Problem: which of the 11 gold-doped crystals has a change in volume per atom of -1.319 %, to within 0.200 %? The change in volume per atom is calculated with PBEsol in VASP 6.6.1, one candidate at a time. The following table lists the distance to the site's neighbours for each candidate, taken from earlier calculations.

```
candidate,crystal structure,defect,mean distance to neighbours (Å)
AlAg,P3m1,"Au-doped, cell of 32 atoms",2.881
GeTe,R3m,"Au-doped, −1.5% biaxial strain in the (0001) plane, cell of 32 atoms",2.922
CuPt,R-3m,"Au-doped, cell of 32 atoms",2.691
NiF2,P4_2/mnm,"Au-doped, cell of 24 atoms",2.207
ZnGeN2,R3m,"Au-doped, cell of 28 atoms",2.175
Mg2ZnO3,P-6m2,"Au-doped, cell of 48 atoms",2.282
SiC,P6_3mc,"Au-doped, cell of 32 atoms",2.118
Fe6CoPt,P4/mmm,"Au-doped, cell of 32 atoms",2.536
Mg2ZnS3,P-3m1,"Au-doped, cell of 24 atoms",2.607
CoNi3Si8,Cmmm,"Au-doped, cell of 24 atoms",2.491
GaN,zinc blende,"Au-doped, cell of 32 atoms",2.163
```

Among gold-doped crystals, a larger distance to the site's neighbours has mostly gone with a smaller change in volume per atom in earlier results, and we use this to choose. The calculation for Au-doped Mg2ZnO3, taken first, gives 1.503 %. Above target, so the next candidate has a larger distance to the site's neighbours. This is Au-doped CuPt, at 2.691 Å, giving 0.464 %. Since the value exceeds the target, we choose a larger distance to the site's neighbours: Au-doped GeTe (2.922 Å), which gives -1.195 %. The result agrees with the target of -1.319 % within the tolerance, so this is the crystal sought.